## Adjusting the mean nearest-neighbour distance of Fe9NiPdPt (Amm2) by biaxial strain in the (100) plane

For Fe9NiPdPt (Amm2), the task is to locate the biaxial strain in the (100) plane that gives a mean nearest-neighbour distance of 2.511 Å, with a tolerance of 0.005 Å. The runs are done with EAM in LAMMPS 22 Jul 2025. It is worth keeping in mind that the runs are limited to a fixed set of settings, namely -4.5, -3, -1.5 and 0 %.

We start at -3 % and obtain 2.471 Å. Our current result is too low. We know from physics that stretching a crystal usually moves its atoms apart. This points to -1.5 % as the next setting, and the calculation gives 2.508 Å. This agrees with the target within the tolerance, which concludes the search.